Finding the shear strain ε_xy that gives MgTe (zinc blende) a set energy above the undeformed crystal

The shear strain ε_xy is sought at which the energy above the undeformed crystal of MgTe (zinc blende) comes to 3.1 meV/atom (tolerance 0.1 meV/atom). Method: PBE in the unnamed code. The available settings are +0.29, +0.57, +0.86, +1.14, +1.43, +1.71 and +2 %, and no others.

Start at +0.57 %, which gives 0.2 meV/atom. So far the value is too low, and the energy rises as the crystal is deformed further. This points to +1.14 %, giving 1.0 meV/atom.

Still short of the target, so the next run goes further, to +1.71 %, and gives 2.2 meV/atom. Not far enough yet. Further on, at +2 %, the result is 3.0 meV/atom. This lies within the tolerance. Done after four runs.